Using GPAW with PBEsol, a series of runs for Si5SnC6 (Cm) was made to locate the biaxial strain in the (001) plane that gives a volume per atom of 10.95 Å³ to within 0.04 Å³. Only the settings -3.6, -2.4, -1.2 and 0 % were accessible in the calculations.

The first run, at 0 %, gives 11.23 Å³. It is known that stretching a crystal usually gives it more volume. With the current value too high, -2.4 % is chosen next and yields 10.83 Å³. From a straight line through the two most recent results, the target should be met at roughly -1.7 %. At -1.2 %, the nearest available setting, the result is 11.03 Å³. Between the adjacent settings -2.4 % and -1.2 % the results enclose 10.95 Å³ without either lying within the tolerance. A linear estimate between them gives about -1.7 %. The closest of the computed results is 11.03 Å³, obtained for -1.2 %.